Which of the crystals that contain nitrogen has the wanted density

I looked for a density of 15.12 g/cm³, within 0.40 g/cm³, among 12 crystals that contain nitrogen. Each candidate was calculated in turn, using SOGGA11 in VASP 6.6.1. The table lists the mean atomic mass of each candidate. These values were known beforehand.

| candidate | structure | mean atomic mass (u) |
|---|---|---|
| HfN | NiAs type | 96.2 |
| ScAlN2 | P4/nmm | 25.0 |
| HfN | rock salt | 96.2 |
| ScGaN2 | P4/nmm | 35.7 |
| TaN | rock salt | 97.5 |
| Hf3N4 | C2/m | 84.5 |
| V3MoN4 | P-6m2 | 38.1 |
| Ti3MoN4 | P-6m2 | 36.9 |
| W3MoN4 | P-6m2 | 87.9 |
| B3PN2 | Imm2 | 15.2 |
| GaN | wurtzite | 41.9 |
| InAlN2 | P-4m2 | 42.5 |

Earlier results help here. For crystals that contain nitrogen, those with a higher mean atomic mass mostly show a higher density. So the mean atomic mass guides the search.

B3PN2 came first, with a result of 3.36 g/cm³.

That falls short. A crystal with a higher mean atomic mass should help, so I ran TaN, whose mean atomic mass is 97.5 u. It gave 15.21 g/cm³.

This one fits, so I stopped here.